## Selecting among crystals that contain indium by longitudinal speed of sound

Out of 8 crystals that contain indium, one with a longitudinal speed of sound of 4.4 km/s is wanted, within 0.1 km/s. The longitudinal speed of sound of each candidate is calculated separately, with MACE-MPA-0 in MACE.

The table below lists the mean atomic mass of each candidate, which is already known.

| candidate | mean atomic mass (u) |
|---|---|
| Ga2In2SbP3 (Amm2) | 73.0 |
| Y3InO6 (R3) | 47.8 |
| In4AsP3 (R-3m) | 78.4 |
| LuIn2N3 (Immm) | 74.4 |
| Ba10Al10InSb (Pmm2) | 85.4 |
| Li3InMo2As2O14 (P-1) | 31.9 |
| In2Ag2Te3Se (Fmm2) | 113.4 |
| ScAlIn4N6 (Cm) | 51.3 |

In earlier results for crystals that contain indium, the mean atomic mass and the longitudinal speed of sound mostly move in opposite directions, so that a higher mean atomic mass tends to mean a lower longitudinal speed of sound. The candidates are picked with this in mind.

1. Starting with Ga2In2SbP3, the calculated longitudinal speed of sound is 4.6 km/s.
2. This is too high, so the next candidate has a higher mean atomic mass: In4AsP3, whose mean atomic mass is 78.4 u. It gives 4.4 km/s.

This crystal meets the requirement, and the search ends here.